The question was at which biaxial strain in the (001) plane the volume per atom of FeSi (P2_13) reaches 10.57 Å³, within 0.02 Å³. I answered it with PBEsol calculations in VASP 6.6.1. Keep in mind that the calculations can only be done at -0.8, 0, +0.8 and +1.6 %.

The first run, at 0 %, gave 10.69 Å³. With the current value too high, and given that stretching a crystal usually gives it more volume, the sensible next step was -0.8 %. It produced 10.58 Å³. Since that falls inside the tolerance, no further runs were needed. In total it took two runs.